This search targets an elastic constant C12 of 93 GPa, within 3 GPa, among 13 crystals that contain scandium. Each candidate is calculated separately with PET-MAD-S 1.6 in UPET.

The candidates and their volume per atom, as obtained in earlier calculations, are:

| candidate | volume per atom (Å³) |
|---|---|
| La3ScC (Pm-3m) | 29.355 |
| Sc4InN5 (R-3m) | 11.511 |
| YScAl2N4 (R3m) | 10.567 |
| ScAlGa2S6 (R3) | 18.708 |
| Sc4AlN5 (R-3m) | 10.649 |
| ScN (rock salt) | 11.227 |
| Y2ScInN4 (R-3m) | 13.263 |
| YScInN3 (P3m1) | 12.807 |
| ScAl2GaS6 (R3) | 18.498 |
| LiSc2Ga2 (P4/mbm) | 19.419 |
| Sc4GaN5 (R-3m) | 10.866 |
| YSc2GaN4 (R3m) | 11.589 |
| ScVN2 (R-3m) | 9.732 |

Guided by earlier results for crystals that contain scandium, in which the elastic constant C12 is mostly lower where the volume per atom is larger, the search proceeds accordingly.

The search begins with Sc4AlN5. Its calculated elastic constant C12 is 110 GPa. Since the value lies above the target, we choose Y2ScInN4, a crystal with a larger volume per atom (13.263 Å³). It returns 95 GPa. No further candidates need to be examined, since this crystal meets the tolerance.